# Strain along [010] under uniaxial stress needed for CaMgSi2O6 (C2/c) to reach a target volume per atom

For CaMgSi2O6 (C2/c), the strain along [010] under uniaxial stress was sought at which the volume per atom equalled 11.441 Å³ to within 0.010 Å³. All runs used PBE in Quantum ESPRESSO 7.5. The calculations could be set up at -1.5, -0.75, 0, +0.75 and +1.5 % and at no other settings.

Run one was done at 0 % and gave 11.414 Å³. Because stretching a crystal usually gives it more volume, and because the value so far was too low, the search continued with +1.5 %. This run gave 11.512 Å³. By linear estimate from the two latest runs, the target lay near +0.41 %. The next run used +0.75 % and gave 11.462 Å³. No setting met the tolerance. The target of 11.441 Å³ lay between the results for the neighbouring settings 0 % and +0.75 %, but neither result was close enough. The closest was +0.75 %, with 11.462 Å³. Linear interpolation between the two put the target at about +0.42 %.